A survey of crystals that contain gold for a target transverse speed of sound

Among 9 crystals that contain gold, we seek one whose transverse speed of sound is 1.69 km/s within 0.04 km/s, calculating candidates one by one with WC in SIESTA 5.4.2. Earlier calculations give the mean nearest-neighbour distance of each candidate, as listed in the table below.

| candidate | mean nearest-neighbour distance (Å) |
|---|---|
| Al2CuAuSe4 (I-4) | 2.4444 |
| Ag3Au (Cu3Au type) | 2.8733 |
| Al2Au (antifluorite) | 2.6180 |
| BaAu2Se2 (I4/mmm) | 2.9157 |
| CuAu3 (Cu3Au type) | 2.8194 |
| Fe3Au (Cu3Au type) | 2.6385 |
| Zn3Au (P-6m2) | 2.6455 |
| AuSn (NiAs type) | 2.8400 |
| Ga2Au (antifluorite) | 2.6598 |

Among crystals that contain gold, a larger mean nearest-neighbour distance has generally gone together with a lower transverse speed of sound in earlier results. The search makes use of this.

We begin with Al2Au, which gives 2.30 km/s. To lower the result, a candidate with a larger mean nearest-neighbour distance is needed, and Ag3Au (2.8733 Å) is calculated next, giving 1.67 km/s. This is the crystal that was looked for, and no further candidates need be examined.